**Finding the biaxial strain in the (11-20) plane for a target mean nearest-neighbour distance in Ti2SiN (R-3m)**

This search concerns Ti2SiN (R-3m) and its mean nearest-neighbour distance. The target is 2.245 Å, with a tolerance of 0.001 Å. The setting to vary is the biaxial strain in the (11-20) plane, and the runs use PET-OMat-S in UPET 0.3.1. Runs can be carried out at 0, +0.75, +1.5 and +2.25 % and at no other settings.

We begin with a run at 0 %. This gives 2.243 Å. At this point the value is too low. The relevant fact is that stretching a crystal usually moves its atoms apart. This points to +0.75 % as the next setting. The run gives 2.245 Å. This is within the tolerance of the target. The search stops here.